Finding the share of Se replaced by S that gives Ge2SnTe2Se (P3m1) a target volume per atom

Search over share of Se replaced by S for Ge2SnTe2Se (P3m1), target volume per atom 27.794 Å³ within 0.050 Å³, using PBE in VASP 6.6.1. Runs are possible only at 0, 25, 50, 75 and 100 %.

Run 1, at 0 %, gives 28.438 Å³. Since the first run already sat at an end of the range and came out too high, the search can only move the other way. 25 % gives 28.243 Å³.

The last two points, joined by a straight line, give about 83 %. Closest available is 75 %, giving 27.778 Å³. This is within tolerance, and the search ends after three runs.

The runs described above are listed below in the order they were made.

| share replaced (%) | volume per atom (Å³) |
|---|---|
| 0 | 28.438 |
| 25 | 28.243 |
| 75 | 27.778 |